The uniaxial stress of HfSi3O8 (C2) should come to 0.3 GPa, within 0.1 GPa. Runs with PBE in VASP search for the strain along [001] under uniaxial stress that gives it. The only available settings are -1.6, -0.8, +0.8 and +1.6 %.

A first run at -0.8 % yields -0.3 GPa. Because more stretching needs more tensile stress, a value that is too low points to +0.8 % as the next setting. It gives 0.3 GPa. With this result inside the tolerance, the search is complete.